### Finding the biaxial strain in the (001) plane that gives ZnAl2O4 (spinel) a chosen volume per atom

Our question: at what biaxial strain in the (001) plane does the volume per atom of ZnAl2O4 (spinel) reach 9.688 Å³, within 0.010 Å³? We answer it with PBE calculations in VASP 6.6.1. Runs are possible at -2.4, -1.6, -0.8 and 0 %, and at no other setting.

First try: 0 %. This gives 9.764 Å³. Physics tells us that stretching a crystal usually gives it more volume. The value is too high, so we step to -0.8 %. The result is 9.691 Å³. That meets the tolerance. No further runs are needed.